# Pressure as a means of setting the lattice parameter c of GeSb2Te4 (I-4m2)

Using UPET at the PET-OMat-S level, we search for the pressure at which the lattice parameter c of GeSb2Te4 (I-4m2) equals 12.0191 Å within 0.0100 Å. The set of settings at which runs were possible comprises 0, 0.5, 1, 1.5 and 2 GPa and no others.

An initial calculation at 2 GPa yields 11.8607 Å. The current value is too low. As pressure usually shortens the lattice parameters, the appropriate next setting is 1.5 GPa, for which the calculation returned 11.9136 Å.

A linear estimate from the last two runs gives about 0.50 GPa. The nearest setting that can be used is 0.5 GPa, yielding 12.0228 Å. This value lies within the tolerance, and the search therefore ends after three runs.

The following table summarises all runs in the order in which they were performed.

| pressure (GPa) | c (Å) |
|---|---|
| 2 | 11.8607 |
| 1.5 | 11.9136 |
| 0.5 | 12.0228 |